Co3SiSn3 (Cm): setting the mean nearest-neighbour distance by biaxial strain in the (001) plane

The question is which biaxial strain in the (001) plane brings the mean nearest-neighbour distance of Co3SiSn3 (Cm) to 2.3850 Å, within 0.0010 Å. Calculations with PBEsol in VASP answer it. Runs are possible only at -1, 0, +1 and +2 %.

First setting: 0 %. Result: 2.3946 Å.

The value so far is too high. It is known that stretching a crystal usually moves its atoms apart. This points to −1 %. The run there gave 2.3851 Å.

This is close enough to 2.3850 Å. The search is complete.